This search asks which of 9 crystals that contain aluminium has a Young's modulus of 71.7 GPa to within 6.0 GPa. Candidates are calculated one by one with MACE-MPA-0+D3(BJ), using MACE 0.3.16.

For each candidate the mean nearest-neighbour distance is already known from earlier calculations:

| candidate | structure | mean nearest-neighbour distance (Å) |
|---|---|---|
| YScAl2O6 | P-3m1 | 1.9243 |
| AlSb | wurtzite | 2.6575 |
| CaHfAl2O6 | P4/mmm | 1.9681 |
| LaAlSi2O7 | C2 | 1.7159 |
| ScAl2InN4 | Pm | 1.9440 |
| LuAl3O6 | Cm | 1.8258 |
| GaAlSb2 | P3m1 | 2.6540 |
| ScAlIn2N4 | P-42m | 1.9985 |
| AlGaCu2O4 | P-3m1 | 1.8866 |

For crystals that contain aluminium, earlier results suggest that as the mean nearest-neighbour distance rises, the Young's modulus tends to fall. That helps in choosing which candidate to try.

The search begins with AlSb. Its calculated Young's modulus is 64.5 GPa. We need a higher value, so we choose GaAlSb2 with its smaller mean nearest-neighbour distance of 2.6540 Å. It gives 67.6 GPa. This crystal is the one we were looking for.